Searching crystals that contain lead for a wanted minimum direct gap

Here we search among 14 crystals that contain lead for one with a minimum direct gap of 0.510 eV, within 0.100 eV. Each candidate is calculated in turn with LDA in GPAW 26.7.0. We took the crystal structures as relaxed beforehand with rev-vdW-DF2.

For every candidate we already know the mean atomic mass, given in the following table.

```
candidate    structure  mean atomic mass (u)
BaPb2C2O6F2       R-3m                 54.60
Pb8Te2Se3S3         Pm                140.37
CdPbBr4           P2/m                106.54
ZnPbS2             R3m                 84.17
ZnPb3O4             Cm                 93.87
MgPbF4          Pmn2_1                 51.25
HgPbS2             R3m                117.98
ZrSn2Pb3O9        P4mm                 72.95
ZrPbCO            P3m1                 81.61
Sn3Pb5TeSe7         Pm                129.53
SnPbTeS           Amm2                121.39
Pb4Te2SeS           Pm                149.38
MgPb3O4           I4mm                 88.74
SnPbF4          P4/nmm                 66.98
```

To choose the next candidate, we rely on a trend seen in earlier results for crystals that contain lead: a higher mean atomic mass mostly comes with a smaller minimum direct gap.

1. For the first candidate, MgPb3O4, the calculation gives 2.188 eV.
2. To bring the result down, we choose SnPbTeS, whose mean atomic mass is higher at 121.39 u. The calculation gives 0.505 eV.

So this is the crystal in question, and no further candidates need to be checked.